### Co2PtSnO4 (C2/m): finding the biaxial strain in the (001) plane that gives the wanted density

We want the density of Co2PtSnO4 (C2/m) to be 9.480 g/cm³, give or take 0.010 g/cm³. The setting we change is the biaxial strain in the (001) plane. Each run is a PET-OMAD-S calculation in UPET. The calculations can be done at -0.8, 0, +0.8 and +1.6 %. No other settings are available.

The first try is at 0 %, and it gives 9.561 g/cm³. With the value too high, we look to what we know: stretching a crystal usually lowers its density. This points to +0.8 %, which gives 9.479 g/cm³.

The search ends here, after two runs, since this result meets the target within the tolerance. If we interpolate between the runs, the value hits exactly 9.480 g/cm³ at about +0.790 %.